Search among crystals of space group P4/nmm that contain oxygen for a chosen volume per atom

Question: which of 12 crystals of space group P4/nmm that contain oxygen has a volume per atom of 11.752 Å³, within 0.400 Å³? Method: PBEsol in SIESTA, one candidate per run. Each candidate is listed below with its mean atomic mass, which is already known.

```
candidate,mean atomic mass (u)
MoO3,36.0
NbPO5,29.1
LaPbO,120.7
LaSnO,91.2
BaTiSnPbO6,60.7
LaFeAsO,71.4
YClO,46.8
SrCaO2,39.9
LaClO,63.5
La4BiSbO4,95.0
TaPO5,41.7
WO3,58.0
```

The choice is guided by earlier results for crystals of space group P4/nmm that contain oxygen. In these, a higher mean atomic mass mostly comes with a larger volume per atom.

The search starts with SrCaO2. The result is 15.349 Å³.

This is too high. A crystal with a lower mean atomic mass is next: NbPO5, with 29.1 u. It gives 12.020 Å³.

That is close enough to 11.752 Å³. This crystal is the one looked for.